# Search for a given volume per atom among crystals of space group Pmc2_1

Among 10 crystals of space group Pmc2_1, one with a volume per atom of 15.773 Å³, within 0.300 Å³, was sought. Candidates were calculated one after another with PBEsol, using VASP.

Below, the already known mean atomic mass is listed for every candidate.

```
candidate	mean atomic mass (u)
ZrNiSi2	51.52
ZrPtGe2	107.89
ZrSiO4	30.55
GaNi2Bi	99.02
Mg3CoSi2O8	22.57
VCo4Si	52.46
ScAlN2	24.99
ZnGeO2	42.50
MnNiSeS	56.17
ZnGeN2	41.51
```

In earlier results for crystals of space group Pmc2_1, those with a higher mean atomic mass tended to have a larger volume per atom. Candidates were chosen with this in mind. ZrPtGe2 was calculated first. Its volume per atom was 17.561 Å³. To bring the value down, GaNi2Bi was calculated next, its mean atomic mass being 99.02 u and thus lower. The result was 15.866 Å³. As this crystal met the target of 15.773 Å³, it was taken as the result of the search.